# Tuning the strain normal to the plane of NbAs (I4_1md) by biaxial strain in the (001) plane

The target was a strain normal to the plane of 1.62 % for NbAs (I4_1md), with a tolerance of 0.30 %, and the setting to find was the biaxial strain in the (001) plane. All runs used PBEsol in GPAW. The set of settings open to calculation was -2.4, -1.2, +1.2 and +2.4 %, and nothing else.

I started at +1.2 %, which gave -1.15 %. Since a crystal that is stretched in a plane usually gets thinner across it and the current value was too low, the next run went to -1.2 %. That run gave 1.44 %. That was within the tolerance of the target, so the search stopped there.